At what pressure does the lattice parameter a of Al4CuRh (P4/mmm) come to 4.110 Å, within 0.007 Å? To answer this, we ran calculations with PBEsol in GPAW 26.7.0 at a sequence of settings. The calculations could only be carried out at 0, 2.5, 5 and 10 GPa, so the answer has to be read from these settings.

We began at 0 GPa and obtained 4.251 Å.

Since pressure usually shortens the lattice parameters, and the value found so far was too high, the search shifted to 5 GPa, where the result was 4.173 Å.

The last two runs, joined by a straight line, point to about 9.0 GPa. At 10 GPa, the nearest setting we could use, the calculation gave 4.112 Å.

The result matches the target of 4.110 Å within the tolerance, and with three runs made the search was finished.